I looked for the biaxial strain in the (001) plane at which TiCoSb (half-Heusler) has a volume per atom of 17.038 Å³, allowing 0.040 Å³ either way, using WC in GPAW 26.7.0. As it stands, we can compute results at -1.2, 0, +1.2 and +2.4 % and at no other settings.

The starting point was 0 %, where the result was 16.467 Å³. It is known that stretching a crystal usually gives it more volume. As the value was too low, the next run used +1.2 %, and the result was 16.738 Å³. On a straight line through the two latest runs, the target falls at about +2.5 %. The run at +2.4 %, the closest available, gave 17.017 Å³. As this is within the tolerance, no further runs were needed. The search took three runs in total.